### Finding the strain along [001] under uniaxial stress that gives Si3Ge2SnN8 (Pm) a chosen volume per atom

This section searches for the strain along [001] under uniaxial stress that gives Si3Ge2SnN8 (Pm) a volume per atom of 11.97 Å³, within 0.01 Å³, using PBE+D3(BJ) in CP2K. The workflow can run calculations only at -2, -1, 0, +1 and +2 %.

At +2 %, the first calculation gives 12.14 Å³.

So far the result is too high, and stretching a crystal usually gives it more volume. The search therefore moves to 0 %, on the side that corrects this, and obtains 12.03 Å³.

A linear estimate based on the last two runs points to about −1.1 %. At −1 %, the closest setting available, we obtain 11.97 Å³.

The result is within the tolerance, which ends the search.